The task is to find the pressure at which the lattice parameter a of TaC (rock salt) reaches 4.446 Å, within 0.002 Å, using revTPSS calculations in VASP 6.6.1. Runs are possible at 0, 2, 4, 6 and 8 GPa only, so the answer has to be one of these settings.

A first run is made at 0 GPa and gives 4.454 Å. It is known that pressure usually shortens the lattice parameters. With the current value too high, this points to 4 GPa, and the result there is 4.437 Å. According to a straight line through the two latest runs, the target should be met near 1.9 GPa. The nearest setting, 2 GPa, gives 4.445 Å. This is within the tolerance, and the search ends after three runs.

All runs described above are listed below in the order in which they were made.

```json
[
  {"pressure (GPa)": 0, "a (Å)": 4.454},
  {"pressure (GPa)": 4, "a (Å)": 4.437},
  {"pressure (GPa)": 2, "a (Å)": 4.445}
]
```